**Picking a crystal by its mean nearest-neighbour distance from crystals of space group I4/mmm**

The goal is a mean nearest-neighbour distance of 2.96 Å, to within 0.04 Å, among 14 crystals of space group I4/mmm. Candidates are calculated one after another with SevenNet-l3i5 in SevenNet 0.13.0. Already available for every candidate is its mean atomic mass:

```
candidate  mean atomic mass (u)
K2WBr2Cl4                 62.63
Sr4P2O                    61.20
La2SbO2                   86.32
Co4Cu3Ag                  66.78
SnPb2S3                  104.88
Cr2Al                     43.66
Y2ScGaN4                  43.56
SrAl4                     39.11
TiAu2                    147.27
CaC2                      21.37
FeNi2                     57.74
HfMo2CN2                  68.40
ZrAu2                    161.72
Al3InN4                   31.47
```

Earlier results for crystals of space group I4/mmm show that those with a higher mean atomic mass mostly have a larger mean nearest-neighbour distance. This guides the choice of candidates. FeNi2 comes first and gives 2.49 Å. The result is below the target. We move to a higher mean atomic mass and take SnPb2S3 (104.88 u), which gives 2.95 Å. This crystal matches the target value 2.96 Å, so the search stops after two runs.